Searching crystals that contain germanium for a target mean nearest-neighbour distance

Which of 16 crystals that contain germanium has a mean nearest-neighbour distance of 2.57 Å, within 0.04 Å? The mean nearest-neighbour distance is determined for one candidate at a time with CP2K 2026.2 using PBE+D3(BJ).

Each candidate's mean atomic mass, known from the outset, is collected in the table that follows.

| candidate | structure | mean atomic mass (u) |
|---|---|---|
| GePbO4 | I4_1md | 57.30 |
| GeSe2 | P3_221 | 76.86 |
| GeO2 | P6_222 | 34.88 |
| La5Ge3 | P6_3/mcm | 114.05 |
| ZnGeN2 | P-6m2 | 41.51 |
| GeO2 | P3_121 | 34.88 |
| Ca12SiGe3O4 | Pmm2 | 39.55 |
| GeO2 | C222_1 | 34.88 |
| Li2GePbSe4 | I-4 | 76.20 |
| Si3Ge2SnN8 | Pm | 32.88 |
| Si2GeO6 | C2 | 24.98 |
| GeSn2Se6 | C2/m | 87.10 |
| MgGeO3 | R-3 | 28.99 |
| CaGe | Cmcm | 56.35 |
| GeTe2 | P3_221 | 109.28 |
| ZnCu2GeTe4 | I-42m | 96.94 |

Earlier results for crystals that contain germanium show that those with a higher mean atomic mass mostly have a larger mean nearest-neighbour distance, and this trend guided the choice of candidates. Calculated first, GeTe2 has a mean nearest-neighbour distance of 2.67 Å. As the result exceeds the target, the search turns to a crystal with a lower mean atomic mass, namely ZnCu2GeTe4 (96.94 u), and obtains 2.58 Å. This value matches the target of 2.57 Å within the tolerance, so this crystal is the one sought.